Setting the pressure to obtain a given density for GeSe (rock salt)

Using PBEsol in GPAW 26.7.0, we determine the pressure at which GeSe (rock salt) attains a density of 6.198 g/cm³, to within 0.020 g/cm³. We compute this quantity only at 0, 1, 2 and 4 GPa.

The first run, at 0 GPa, gives 5.880 g/cm³.
With the current value too low, we turn to 1 GPa, because pressure raises the density. This run yields 5.965 g/cm³.
Drawing a straight line through the two latest results places the target at about 3.7 GPa. At the nearest setting, 4 GPa, we find 6.200 g/cm³.
We reach the target at 4 GPa, where the calculation gives 6.200 g/cm³.

The runs appear below in the sequence in which we performed them.

| pressure (GPa) | density (g/cm³) |
|---|---|
| 0 | 5.880 |
| 1 | 5.965 |
| 4 | 6.200 |